The target is a maximum zone-centre phonon frequency without LO shift of 126 cm⁻¹, with a tolerance of 20 cm⁻¹. There are 15 crystals of space group P-6m2 to choose from. Each maximum zone-centre phonon frequency without LO shift comes from a PET-MAD-S 1.6 calculation in UPET. The following values of the bulk modulus were calculated earlier. There is one per candidate.

| candidate | bulk modulus (GPa) |
|---|---|
| Zn2In3Ag3 | 61.47 |
| Ti4ZnGeC2 | 139.90 |
| Cs3Br2Cl | 12.46 |
| Rh9Mo | 245.72 |
| VWC2 | 255.28 |
| TaW2N3 | 304.59 |
| Ta2NbN3 | 275.78 |
| Ca2Y2Bi2C | 47.56 |
| Ca2Y2P2C | 62.73 |
| HfMo5N6 | 280.10 |
| TiWPC | 226.42 |
| La2Se2S | 46.48 |
| ZrHfN2 | 224.38 |
| La2BrNF2 | 74.90 |
| TiNb2MoN4 | 262.84 |

Among crystals of space group P-6m2, a higher bulk modulus usually goes with a higher maximum zone-centre phonon frequency without LO shift. The search uses this to pick the next candidate.

1. The search starts with VWC2. The result is 723 cm⁻¹.
2. The result is above the target. The next candidate should have a lower bulk modulus. That is Cs3Br2Cl, at 12.46 GPa, which gives 129 cm⁻¹.

The result is within the tolerance of the target. This crystal is the answer, found after two runs.